Required biaxial strain in the (001) plane for a target minimum direct gap in LiZnPS4 (I-4)

The minimum direct gap of LiZnPS4 (I-4) depends on the biaxial strain in the (001) plane. Target: 4.829 eV, tolerance 0.010 eV. Each run is a PBE0@PBE calculation in GPAW 26.7.0. Structures were not relaxed in these runs. They had been relaxed earlier with PBEsol. Results can be obtained only for -4.5, -3, -1.5 and 0 %.

At 0 %, the first calculation gives 5.016 eV. Too high on the first run, which used an end setting. The remaining settings all lie on one side. Next: -1.5 %. Result: 4.919 eV. A linear estimate puts the target near -2.9 %. The run at -3 %, the nearest available, gives 4.826 eV. That meets the target of 4.829 eV within the tolerance. No further runs are needed.